### Protocol: setting the density of AlGa5N6 (Cm) through the biaxial strain in the (010) plane

The aim of this experiment is to find the biaxial strain in the (010) plane at which AlGa5N6 (Cm) has a density of 5.61 g/cm³, with a tolerance of 0.01 g/cm³. The runs use PBEsol in VASP 6.6.1. We can perform runs at 0, +0.8, +1.6 and +2.4 %, but at no other settings.

Starting at +2.4 %, the result is 5.47 g/cm³. So far the result is too low. It is known that stretching a crystal usually lowers its density. The search therefore continues with +0.8 %, and the calculation returns 5.61 g/cm³. With this the target of 5.61 g/cm³ is met within the tolerance, and the search is complete.